# Matching a wanted minimum optical phonon frequency within crystals of space group R3m

Among 14 crystals of space group R3m, find one with a minimum optical phonon frequency of 56.8 cm⁻¹ (tolerance 5.0 cm⁻¹). Calculations: PBE in SIESTA, one candidate per run.

Each candidate's bulk modulus, from earlier calculations:

```
candidate,bulk modulus (GPa)
InAlSb2,43
Zn4CdSe4S,56
Li2Ag,33
CdHgS2,53
Al2PN,108
B2PN,207
CuAgBr2,33
ZnCuO2,138
Al2SbAs,56
MgZnO2,118
MgGeN2,124
ScZnInO4,142
AlInAs2,58
Al2AsP,73
```

Going by past results for crystals of space group R3m, those with a higher bulk modulus mostly show a higher minimum optical phonon frequency, and the candidate is chosen accordingly.

1. Starting with ScZnInO4: 80.9 cm⁻¹.
2. Above the target. A lower bulk modulus is tried with MgGeN2 (124 GPa), which gives 149.0 cm⁻¹.
3. That went against the rule of thumb: MgGeN2 is further from the target, so more than the bulk modulus matters. Since the value is too high, the next candidate is AlInAs2, whose bulk modulus is lower (58 GPa). Result: 56.0 cm⁻¹.

This crystal fits, so the search stops.